Which of 11 crystals that contain platinum has a mean nearest-neighbour distance of 2.456 Å, within 0.010 Å? To find out, I calculated the mean nearest-neighbour distance for one candidate at a time. I used LDA in SIESTA 5.4.2. The mean atomic mass does not need to be calculated. The table lists it for every candidate.

```
candidate           mean atomic mass (u)
Al2Ni2CuPt (P-4m2)                  71.7
CoPtSiGe (Pmn2_1)                   88.7
PtMoTeSe3 (P3m1)                   109.3
NiPdPtRu (Pmmm)                    115.3
Pt2Ge (Pnma)                       154.3
CuPt2 (CdI2 type)                  151.2
PtSnS4 (P2/m)                       73.7
PtSb2 (P-3m1)                      146.2
AlPtMo6 (Pm-3)                      99.7
AlNiAgPt (Pmmm)                     97.2
Al3NiPt (P3m1)                      66.9
```

Earlier results for crystals that contain platinum show a trend. Those with a higher mean atomic mass mostly have a larger mean nearest-neighbour distance. We use this to guide the choice.

I started with CuPt2. The calculation gives 2.593 Å. Since the value is too high, the search moves to a lower mean atomic mass. The next candidate is NiPdPtRu, with 115.3 u. It gives 2.641 Å. The result for NiPdPtRu moved away from the target, against the rule of thumb. So the mean atomic mass is not all that counts. The search continues. Since the value is too high, the search moves to a lower mean atomic mass. The next candidate is Al3NiPt, with 66.9 u. It gives 2.454 Å. With 2.454 Å, Al3NiPt is a match. In total, three runs were made.